**Reaching a set density in Sb4Te5Se (Cm) by adjusting the biaxial strain in the (100) plane**

For Sb4Te5Se (Cm), the biaxial strain in the (100) plane is varied until the density reaches 6.309 g/cm³ within 0.010 g/cm³. Each run is a PET-OMat-S+D3(BJ) calculation in UPET 0.3.1. No values are stored for settings other than 0, +1, +2 and +3 %.

The first run, at 0 %, gives 6.482 g/cm³.

So far the result is too high, and stretching a crystal usually lowers its density. This points to +2 % as the next setting. It gives 6.306 g/cm³. Since this lies within the tolerance of the target, no further runs are needed.